We seek the biaxial strain in the (110) plane for which the density of PbTiO3 (P4mm) equals 7.90 g/cm³ within 0.02 g/cm³. The calculations are done with PBEsol using GPAW. Calculations could be carried out at -1.6, -0.8, 0, +0.8 and +1.6 % and at no other settings.

We begin at 0 %. The result is 7.96 g/cm³. The result so far is too high. It is known that stretching a crystal usually lowers its density. The next run therefore uses +1.6 %. It gives 7.78 g/cm³. By a linear estimate, the target lies at roughly +0.53 %. The run is made at +0.8 %, the nearest available setting. It returns 7.87 g/cm³. The settings 0 % and +0.8 % are neighbours, and their results bracket the target of 7.90 g/cm³. Both results miss the tolerance. The closest result, 7.87 g/cm³, comes from +0.8 %. Interpolating linearly between the two gives an estimate of about +0.53 %.